Finding the strain along [110] under uniaxial stress at which GaPd5As (P4/mmm) has the desired transverse strain

This search concerns GaPd5As (P4/mmm): which strain along [110] under uniaxial stress brings its transverse strain to 0.27 %, within 0.04 %? Each run is a calculation with SevenNet-l3i5 in SevenNet. Runs may be made at -1, -0.5, +0.5 and +1 %. No other settings are possible.

The initial run at +0.5 % gives a value of -0.17 %. The value obtained is too low. Physically, a crystal that is stretched in one direction usually shrinks across it. The search accordingly proceeds to -0.5 %, with a result of 0.19 %. Going further in the same direction, to -1 %, gives 0.37 %. No setting meets the tolerance. The target of 0.27 % lies between the results for -1 % and -0.5 %, which are neighbouring settings, but neither result is close enough. The closer of the two is -0.5 %, with 0.19 %. A straight line between the two results reaches the target at about -0.72 %.